## The change in volume per atom of point defects in crystals that contain nitrogen: looking for a match

Here we ask which of 15 point defects in crystals that contain nitrogen comes within 0.20 % of a change in volume per atom of 2.87 %. Calculations with PET-MAD-S 1.6 in UPET are run for one candidate after another. Earlier calculations provide the distance to the site's neighbours of every candidate, as listed here.

| candidate | crystal structure | defect | mean distance to neighbours (Å) |
|---|---|---|---|
| W4MoN5 | P-6m2 | O-doped, cell of 40 atoms | 2.266 |
| Zr2Ti3N5 | R-3m | Hf-doped, cell of 40 atoms | 2.232 |
| ZrHf3N4 | Imm2 | 8.33% Pb | 2.465 |
| TaNb2CN2 | P3m1 | F-doped, cell of 24 atoms | 2.325 |
| Ga2AsN | P-4m2 | C-doped, cell of 32 atoms | 2.013 |
| Hf4TiC2N3 | R3m | Zr-doped, cell of 30 atoms | 2.329 |
| NbN | NiAs type | Ta-doped, cell of 36 atoms | 2.195 |
| V2CN | P4/mmm | B-doped, cell of 32 atoms | 2.084 |
| Sc3GaInN5 | Cm | Y-doped, cell of 30 atoms | 2.321 |
| GaIn6BN8 | P-42m | 8.33% Sn | 2.070 |
| Sc5GaN6 | P4/mmm | 16.7% Si | 2.883 |
| ScAlN2 | C2/m | Si-doped, +1% biaxial strain in the (001) plane, cell of 32 atoms | 2.050 |
| Ga3AsPN | P3m1 | Se-doped, cell of 24 atoms | 2.480 |
| Sc5Al2N7 | R-3m | 14.3% O | 2.262 |
| YSc2N3 | Immm | Al-doped, cell of 30 atoms | 2.212 |

For point defects in crystals that contain nitrogen, earlier results point to a simple trend: the distance to the site's neighbours and the change in volume per atom tend to rise together, so a larger distance to the site's neighbours mostly means a larger change in volume per atom. That trend guides our choice. The first candidate is Zr-doped Hf4TiC2N3, and its change in volume per atom comes out at 0.33 %. The value lies below the target, so we turn to ZrHf3N4 with 8.33% Pb, whose distance to the site's neighbours of 2.465 Å is larger. It comes out at 2.83 %. That does it: ZrHf3N4 with 8.33% Pb gives 2.83 %, close enough to 2.87 %, and we needed two runs.